Biaxial strain in the (0001) plane and the band gap of WMo3Se4S4 (P3m1)

The task is to find the biaxial strain in the (0001) plane at which WMo3Se4S4 (P3m1) has a band gap of 0.639 eV, to within 0.030 eV. Calculations with r2SCAN+rVV10, run in VASP, are used for this. The structures used here come from an earlier relaxation with r2SCAN+D3(BJ). Runs can be carried out at -2, -1, 0, +1 and +2 %, and at no other setting.

The first run, at -1 %, gives 0.826 eV. This is too high. One run does not show which direction to take, so a second run is made at 0 %, giving 0.625 eV. Since this value is within the tolerance, no further run is needed. In total, the search took two runs. Interpolation between the calculated points puts exactly 0.639 eV near -0.07 %.